PBEsol calculations in Quantum ESPRESSO are used to find the biaxial strain in the (10-10) plane at which YScGa2O6 (P-3m1) has a band gap of 2.562 eV, to within 0.020 eV. Only the settings -3, -1.5, 0, +1.5 and +3 % are open for runs.

Initial setting 0 % gives 2.692 eV. Above target. To find the direction, a second run at +1.5 %: 2.567 eV. That lies close enough to the target of 2.562 eV, and the search stops here after two runs.